The task is to find the biaxial strain in the (001) plane that gives AlAs (zinc blende) a mean nearest-neighbour distance of 2.4473 Å within 0.0010 Å. Each run is a PBEsol calculation in VASP. Runs are restricted to the following settings: -1.5, -0.75, 0, +0.75 and +1.5 %.

The first run is at 0 % and gives 2.4600 Å. So far the value is too high. The next setting follows from the fact that stretching a crystal usually moves its atoms apart, which points to -1.5 %. Its result is 2.4479 Å. That result is within the tolerance of the target, which ends the search.